The aim is to determine the pressure for which FeW (Cmmm) attains a lattice parameter b of 4.1552 Å, within a tolerance of 0.0040 Å. The calculations are carried out in VASP 6.6.1 with PBEsol. Calculations are available only at the following settings: 0, 5, 10 and 15 GPa.

A first calculation at 0 GPa returns 4.1833 Å. So far the result is too high. It is known that pressure usually shortens the lattice parameters. The search therefore moves to 10 GPa, which yields 4.1348 Å. A straight line through the last two runs reaches the target at about 5.8 GPa. The nearest available setting is 5 GPa, which gives 4.1579 Å. This lies within the tolerance around the target of 4.1552 Å, and the search ends after three runs.